This section searches 12 crystals of space group Cm for one with a density of 2.61 g/cm³, within 0.30 g/cm³, calculating one candidate at a time with r2SCAN in VASP 6.6.1.

Below, each candidate appears with its known mean atomic mass.

```
candidate     mean atomic mass (u)
Si3Ge4Sn                        62
Al5GaSbAs3P2                    51
Na4SeS5                         33
Al3In3As5P                      69
Ta4NbMoC6                       82
GaIn5As5P                       87
Ba3SrSn2O8                      62
Zr2Hf4C5N                       81
AlGa3Sb2N2                      63
Al2In4Sb3N3                     77
K2Na2H4SeS3                     25
BaSrBi2O6                       74
```

Earlier results for crystals of space group Cm show that those with a higher mean atomic mass mostly also have a higher density. This guides the choice of candidates.

The search begins with Al3In3As5P, which gives 4.60 g/cm³. This is too high, so a crystal with a lower mean atomic mass comes next: Al5GaSbAs3P2, whose mean atomic mass is 51 u. It gives 3.69 g/cm³. Linear estimate from the last two results: a mean atomic mass of about 30 u. Nearest among those left is Na4SeS5 with 33 u. Its result is 2.55 g/cm³. With this crystal found, the search is complete after three runs.